## The density of GaAlSb2 (Cm) as a function of share of Sb replaced by As

The question here: at what share of Sb replaced by As does the density of GaAlSb2 (Cm) reach 4.29 g/cm³, within 0.02 g/cm³? We answer it with PBE calculations in GPAW. Keep in mind that the runs are limited to 0, 25, 50, 75 and 100 %.

We start at 50 % and get 4.56 g/cm³. This lies above the target. To see which way the value moves, we run at 100 % as well and get 4.30 g/cm³. That is within the tolerance, so the search ends here after two runs.